# Selection by ionisation energy within a set of films that contain sulfur

This search covers 12 films that contain sulfur. The target is an ionisation energy of 5.93 eV, within 0.07 eV. PBEsol calculations in PySCF are run for one candidate at a time. All calculations start from structures that PBE had already relaxed.

For each candidate, the band gap is already available from earlier calculations. These values are collected in the following table.

```
candidate           crystal structure    film  band gap (eV)
Pb3SeS2(11-20)                  P-3m1   8.6 Å          1.241
Pb5Se4S(010)                     Immm  12.4 Å          0.993
Cd2SeS(11-20)                     R3m   4.3 Å          2.071
Zn2SeS(10-10)                  P6_3mc   3.4 Å          2.229
CdS(110)                  zinc blende   6.3 Å          1.727
TiSnS4(110)                      Imma  10.2 Å          0.788
Hg3TeSeS(11-20)                  P3m1   4.5 Å          1.298
CdHgS2(11-20)                     R3m   8.4 Å          1.124
SnS(010)                         Pnma   6.0 Å          0.900
SnPb2TeS2(11-20)                 P3m1   6.5 Å          0.480
Sn2Pb3Se3S2(11-20)               R-3m   6.4 Å          0.243
La2Se2S(11-20)                  P-6m2   7.0 Å          0.542
```

Among films that contain sulfur, a larger band gap mostly goes with a higher ionisation energy. The search uses this rule to choose the next candidate.

Candidate one is Sn2Pb3Se3S2(11-20). Its calculated ionisation energy is 4.35 eV. The target is higher than this result. A candidate with a larger band gap is therefore chosen. Hg3TeSeS(11-20), at 1.298 eV, gives 5.30 eV. The target is estimated at a band gap of about 1.998 eV by a straight line through the last two points, and Cd2SeS(11-20), with 2.071 eV, is the closest remaining choice. It gives 5.90 eV. This is the crystal that was looked for. No further candidates need to be checked.